The aim is the pressure that brings the lattice parameter a of Na3SbO3 (I-43m) to 9.47 Å within 0.02 Å. The calculations use PBEsol in GPAW. Calculations are available only at 0, 3, 6 and 9 GPa.

Starting at 6 GPa, we obtain 9.15 Å.

It is known that pressure usually shortens the lattice parameters. As the result was too low, the search moved to 0 GPa and obtained 9.48 Å.

This value falls within the tolerance, and no further runs are needed.

Interpolation between the runs places the exact value of 9.47 Å at about 0.18 GPa.